# Finding the strain along [001] under uniaxial stress that gives Ba2MnHgO4 (P4/mmm) the density I want

The question is at which strain along [001] under uniaxial stress the density of Ba2MnHgO4 (P4/mmm) reaches 6.288 g/cm³, within 0.007 g/cm³, and PET-OMat-S calculations in UPET 0.3.1 are used to find it. We can run the calculation at -0.8, 0, +0.8 and +1.6 % and at no other setting.

A first calculation at +1.6 % comes out at 6.203 g/cm³. At this point the result is too low. We know that stretching a crystal usually lowers its density, so the search moves to +0.8 %, and that run gives 6.248 g/cm³.

Following a linear estimate based on the last two runs, the target lies near +0.09 %. The nearest available choice, 0 %, gives 6.288 g/cm³. That falls within the tolerance, so no further runs are needed.